## Choosing the strain along [001] under uniaxial stress for a target density in GeSn5N8 (F-43m)

Our goal here: a density of 7.25 g/cm³ for GeSn5N8 (F-43m), within 0.01 g/cm³, by choosing the right strain along [001] under uniaxial stress. All runs are done with r2SCAN in VASP. The available settings are -3, -1.5, 0, +1.5 and +3 %. Nothing in between can be computed.

We start at -3 % and get 7.37 g/cm³. It helps to remember that stretching a crystal usually lowers its density. Our value is too high, so -1.5 % is the next setting on the right side, and it gives 7.33 g/cm³.

A linear estimate from the last two runs points to about +1.5 %. We take +1.5 %, the closest available setting, and get 7.25 g/cm³. This value is close enough to the target, and we stop after three runs.

Below is the full list of runs, kept in the order in which they were made.

```
strain (%)	density (g/cm³)
-3	7.37
-1.5	7.33
1.5	7.25
```